The question is at which pressure the mean nearest-neighbour distance of Ca3NiReSe7 (I4mm) comes to 2.5320 Å, within 0.0020 Å. It was answered by calculations with PBEsol using VASP. Only the values 0, 1.5, 3 and 4.5 GPa can be sampled in the calculations.

The search was begun at 3 GPa, where 2.5469 Å was obtained.

Because pressure usually brings the atoms closer together, a value that is too high indicates on which side the next setting should lie. Accordingly, 4.5 GPa was tried, with a result of 2.5328 Å. The value agrees with the target of 2.5320 Å within the tolerance, and the search was therefore stopped after two runs.